Search among point defects in crystals that contain phosphorus for a crystal with a set maximum gap near the Fermi level

It is to be found which of 10 point defects in crystals that contain phosphorus reaches a maximum gap near the Fermi level of 0.954 eV to within 0.030 eV. For this, LDA calculations in SIESTA 5.4.2 are run on one candidate at a time.

Values of change in volume per atom from earlier calculations are given below for each candidate.

| candidate | crystal structure | defect | change in volume (%) |
|---|---|---|---|
| Ga4As3P | P-43m | S-doped, cell of 32 atoms | 1.3 |
| AlIn3P4 | R3m | Zn-doped, cell of 32 atoms | −0.5 |
| GaIn3P4 | P-43m | 12.5% Te | 5.5 |
| GaInP2 | P-4m2 | 12.5% Si | 0.1 |
| InP | zinc blende | Sc-doped, cell of 32 atoms | −0.1 |
| AlIn5P6 | Pm | Hg-doped, cell of 24 atoms | −0.5 |
| Ga5As4P | R3m | 6.25% Bi | 1.7 |
| CdSnP2 | I-42d | Ge-doped, cell of 40 atoms | −1.2 |
| Ga3In4AsP6 | Cm | 12.5% Pb | 1.7 |
| CdP2 | Pna2_1 | Hg-doped, cell of 24 atoms | −0.1 |

In choosing candidates, use is made of earlier results for point defects in crystals that contain phosphorus, in which a smaller maximum gap near the Fermi level was mostly found where the change in volume per atom was larger. A first calculation was made for Zn-doped AlIn3P4, giving 1.142 eV. Since the result was too high, GaInP2 with 12.5% Si was chosen next for its larger change in volume per atom of 0.1 %. A value of 0.969 eV was obtained. This crystal is therefore taken to be the one sought, and the search is concluded after two runs.